The question is which of 15 crystals that contain calcium has a Debye temperature within 10 K of 294 K. MACE-MPA-0 calculations in MACE are done for one candidate at a time. For each candidate, the volume per atom is already known from earlier calculations and is shown in the table.

| candidate | volume per atom (Å³) |
|---|---|
| Ca4SeS3O12 (Pm) | 14.461 |
| CaZrSi2 (Amm2) | 19.894 |
| CaLiCu4 (Cmmm) | 16.117 |
| BaCaNb2O6 (P4/mmm) | 13.706 |
| CaCu2GeSe2S2 (C2) | 22.445 |
| SrCaRh3O8 (R3m) | 13.701 |
| KCa4AsO3 (P-6m2) | 24.219 |
| CaMgNb2P4 (P4/mmm) | 18.255 |
| Ca2SiGeO6 (Fm-3m) | 10.046 |
| Ca3GeS (Pnma) | 28.358 |
| CaMgPt3O8 (R3m) | 12.818 |
| Ca4AsPO (I4mm) | 22.803 |
| Ca4As2Se (P-6m2) | 36.567 |
| Ba3CaRu2S9 (P-3m1) | 24.363 |
| CaLa2TiO6 (P2_1/c) | 13.814 |

The choice was guided by earlier results for crystals that contain calcium, in which a larger volume per atom mostly comes with a lower Debye temperature.

Ca2SiGeO6 is calculated first. Its Debye temperature is 835 K. Too high a value calls for a larger volume per atom. The next candidate, Ca4As2Se with 36.567 Å³, gives 223 K. The value is under the target. Next is Ca3GeS, whose volume per atom is smaller, at 28.358 Å³. The result is 295 K. The search ends here, as this crystal fits the target. In total, three runs were made.